At which biaxial strain in the (001) plane does the density of ZnSn2O3 (C2/m) reach 5.707 g/cm³, within 0.020 g/cm³? Calculations with PBEsol in SIESTA answer this. The accessible settings are limited to 0, +1, +2 and +3 %.

At 0 %, the first result is 5.934 g/cm³.

The value so far is too high. Since stretching a crystal usually lowers its density, the next setting is +2 %, which gives 5.716 g/cm³. The result is within the tolerance, so the search stops here, after two runs.